Which of the crystals of space group Pmm2 has the wanted minimum optical phonon frequency

We search 15 crystals of space group Pmm2 for one with a minimum optical phonon frequency of 37.1 cm⁻¹, within 6.0 cm⁻¹. One candidate at a time is calculated with PBEsol in the unnamed code. The table below lists the volume per atom for each candidate. These values come from earlier calculations.

| candidate | volume per atom (Å³) |
|---|---|
| CaTi2PbO6 | 12.670 |
| CuIrWMo | 14.093 |
| Ge7Pb | 24.848 |
| GaIn5BiP5 | 26.233 |
| Al2CuAg | 14.747 |
| PtIrW2 | 14.858 |
| AlInAsP | 23.988 |
| Ca2In2O5 | 15.387 |
| Nb3MoN4 | 10.278 |
| HfTi2WSi4 | 15.291 |
| VWSiC | 12.281 |
| AlCuRh2 | 13.088 |
| TiNbN2 | 10.091 |
| MgZn5Te6 | 28.766 |
| TaWMo2N4 | 10.126 |

For crystals of space group Pmm2, earlier results give a useful rule: when the volume per atom is larger, the minimum optical phonon frequency is mostly lower. The choice below follows this rule.

We start with CuIrWMo, which gives 102.5 cm⁻¹. The value exceeds the target, so a crystal with a larger volume per atom comes next. For AlInAsP, with 23.988 Å³, the result is 76.8 cm⁻¹. Too high. Following the rule of thumb, we pick MgZn5Te6, with a larger volume per atom of 28.766 Å³. The result is 33.9 cm⁻¹. The result lies within the tolerance around the target, which makes this crystal the answer to the search.